For LiCl (rock salt), at which share of Cl replaced by I does the mean nearest-neighbour distance come to 2.737 Å within 0.020 Å? This is settled by PET-OMAD-S calculations in UPET 0.3.1. For reference, the available settings are 0, 25, 50 and 75 %, and no others.

A first calculation at 0 % comes out at 2.532 Å. As the opening run used the end-most setting and the result was too low, the search can only go one way from here. 25 % gave 2.673 Å. The change was in the right direction but too small, so 75 %, further along, is tried next. It gives 2.872 Å. The last two runs, joined by a straight line, point to roughly 41 %. Running at 50 %, the nearest available, gives 2.747 Å. This meets the target of 2.737 Å to within the tolerance, and the search ends.

All runs so far, in the order they were made:

```
share replaced (%)  mean nearest-neighbour distance (Å)
0                                                 2.532
25                                                2.673
75                                                2.872
50                                                2.747
```